The task is to find which of 14 crystals that contain hafnium has an elastic constant C11 of 225.26 GPa, within 10.00 GPa. The elastic constant C11 is calculated for one candidate at a time, with PET-OMAD-S in UPET 0.3.1. The following table gives the formation energy of every candidate, as found in earlier calculations.

```
candidate,formation energy (eV/atom)
HfTaN2 (P-3m1),-1.319
HfPdSi (half-Heusler),-0.769
Hf2CdAg (P4mm),-0.128
Hf3As2S3 (P-62m),-1.162
Zr2HfCN2 (I4/mmm),-1.686
Hf3BC2 (I4/mmm),-0.788
Hf4VC5 (R-3m),-0.875
HfInPd2 (Heusler),-0.717
LiHfPd2 (Heusler),-0.629
HfGaAu2 (Heusler),-0.435
HfMoN2 (P-3m1),-1.012
HfTa3CN3 (Pm-3m),-1.213
HfTaVC2 (R3m),-0.615
HfTaC2 (P-3m1),-0.420
```

To decide which candidate to try, we rely on earlier results for crystals that contain hafnium, in which those with a higher formation energy mostly have a lower elastic constant C11.

The search starts with LiHfPd2, for which the result is 133.12 GPa. That is too low, so the next candidate should have a lower formation energy: Hf4VC5, with −0.875 eV/atom, which gives 472.76 GPa. A linear estimate based on the last two results gives a formation energy of about −0.696 eV/atom, and HfInPd2, with −0.717 eV/atom, is closest among the remaining candidates. Its result is 172.51 GPa. Drawing a straight line through the last two results, we expect the target near a formation energy of −0.745 eV/atom. The closest remaining candidate is HfPdSi (−0.769 eV/atom), which yields 220.11 GPa. The search is thus finished after four runs, since this crystal is the one we set out to find.